## The maximum zone-centre phonon frequency without LO shift across crystals that contain zirconium and the choice of a candidate

Which of 12 crystals that contain zirconium has a maximum zone-centre phonon frequency without LO shift of 576.9 cm⁻¹, to within 20.0 cm⁻¹? To answer this, the maximum zone-centre phonon frequency without LO shift is calculated candidate by candidate with PET-OMat-S, using UPET. The starting point is the volume per atom of the candidates, taken from earlier calculations and given in the following table.

| candidate | structure | volume per atom (Å³) |
|---|---|---|
| ZrHfV2N4 | Cmmm | 10.6 |
| ZrNbZn2 | Amm2 | 17.7 |
| CaZrTe3 | P6_3/mmc | 32.9 |
| ZrTiS2 | P4mm | 17.0 |
| Zr2HfVO8 | P-4m2 | 11.0 |
| ZrHfWMo3 | R3m | 18.3 |
| BaSrZr2Te6 | P-6m2 | 34.4 |
| Zr3HfAl2C2 | P3m1 | 17.2 |
| BaSrZrVO6 | F-43m | 13.6 |
| ZrTe | WC type | 24.2 |
| ZrV2C | Cmcm | 12.9 |
| ZrNbCN | P4/mmm | 11.8 |

Since earlier results for crystals that contain zirconium show a lower maximum zone-centre phonon frequency without LO shift mostly accompanying a larger volume per atom, this relation serves as a guide in the search. The search starts with BaSrZrVO6, whose maximum zone-centre phonon frequency without LO shift is calculated to be 774.0 cm⁻¹. The result is above the target, so we continue with ZrTe, a candidate with a larger volume per atom (24.2 Å³), and obtain 208.2 cm⁻¹. From the last two results on a straight line, the target lies at about 17.3 Å³ in volume per atom. The run on Zr3HfAl2C2 (17.2 Å³) gives 576.8 cm⁻¹. Since the value falls inside the tolerance, the search ends here with this crystal as the one sought.